## Finding the pressure that gives Cs2O (R-3m) a chosen volume per atom

The target is a volume per atom of 33.86 Å³ for Cs2O (R-3m), within 0.30 Å³, and the variable to adjust is the pressure. Each run was a calculation with PBEsol in VASP. The calculations were limited to the settings 0, 1.5, 3 and 4.5 GPa. Any answer therefore refers to one of these values rather than to a point in between.

A first run was made at 4.5 GPa, and the result is 26.80 Å³. It is known that pressure lowers the volume per atom. As the result up to this point was too low, this pointed towards 3 GPa, which gave 28.00 Å³. The change was in the right direction but too small, so a run was made further along at 0 GPa, giving 33.79 Å³. This is within the tolerance, so the search ended here.

The table below lists all of the runs described above, in the order in which they were carried out.

```
pressure (GPa)  volume per atom (Å³)
4.5                            26.80
3                              28.00
0                              33.79
```